The aim is to find, among 12 crystals that contain oxygen, one with an elastic constant C11 of 204.25 GPa, to within 10.00 GPa. Candidates are calculated one after another with PBE, using VASP 6.6.1. The volume per atom of each candidate is known from earlier calculations:

| candidate | volume per atom (Å³) |
|---|---|
| WO2 (rutile) | 11.32 |
| ScNbSi2O8 (I-4m2) | 10.65 |
| Al3GaO6 (R3) | 9.08 |
| MgGa4CdO8 (F-43m) | 11.42 |
| SiO2 (I4_1/amd) | 8.84 |
| ZrSnPb2O6 (P4/mmm) | 14.37 |
| RbAg3O2 (P-3m1) | 25.96 |
| Ba2CaMoO6 (I4/m) | 15.09 |
| MgZn2CdO4 (P3m1) | 13.41 |
| LiPdClO6 (P312) | 10.82 |
| Sr2CaO3 (P-3m1) | 16.45 |
| NbCuO3 (R-3c) | 11.28 |

Earlier results for crystals that contain oxygen show that those with a larger volume per atom mostly have a lower elastic constant C11. This guides the choice of the next candidate. First calculated: NbCuO3, giving 321.79 GPa. The result is too high. We move to a crystal with a larger volume per atom, Sr2CaO3 (16.45 Å³), which gives 166.31 GPa. The linear estimate from the last two results is a volume per atom of about 15.19 Å³. The closest remaining candidate is Ba2CaMoO6 (15.09 Å³). It gives 178.45 GPa. A linear estimate through the last two points gives a volume per atom of about 12.20 Å³. The remaining crystal closest to that is MgGa4CdO8, at 11.42 Å³. It comes out at 204.24 GPa. Since this lies within the tolerance, the search ends with this crystal.